## The effective hole mass of crystals of three elements: a search for a target value

Here we search among crystals. There are 11 crystals of three elements to choose from. We want an effective hole mass of 0.19 mₑ (within 0.03 mₑ). Each calculation uses CP2K with LDA and covers one candidate. Each candidate's minimum direct gap is known from earlier calculations. The table lists them.

```
candidate              minimum direct gap (eV)
Zn5HgTe6 (Cm)                             0.96
Al3InP4 (P-4m2)                           1.47
Ga4Se3S (Cm)                              0.91
Y2Al5N7 (R-3m)                            1.28
Zn6Te5Se (P3m1)                           0.70
Al2GaN3 (Immm)                            2.73
GaCuO2 (R-3m)                             1.78
ZrCoBi (half-Heusler)                     1.71
Si4SnC5 (I-4)                             2.12
SnSiO3 (Amm2)                             2.22
ZnCd7S8 (P3m1)                            0.96
```

We can use a trend seen in crystals of three elements. Those with a larger minimum direct gap mostly have a larger effective hole mass. Candidate one is Si4SnC5, with a result of 0.50 mₑ. Since the value exceeds the target, the next candidate should have a smaller minimum direct gap. This is Al3InP4, at 1.47 eV, which yields 0.30 mₑ. Above the target, so the next candidate should have a smaller minimum direct gap. Y2Al5N7, at 1.28 eV, gives 0.44 mₑ. Against expectation, Y2Al5N7 moved us away from the target. The minimum direct gap does not settle everything. We continue the search. Since the value exceeds the target, the next candidate should have a smaller minimum direct gap. This is Ga4Se3S, at 0.91 eV, which yields 0.24 mₑ. From a straight line through the last two results, we expect the target near a minimum direct gap of 0.82 eV. Among those left, Zn6Te5Se is nearest, with 0.70 eV. There we get 0.19 mₑ. We have found the crystal we were looking for. The search is over.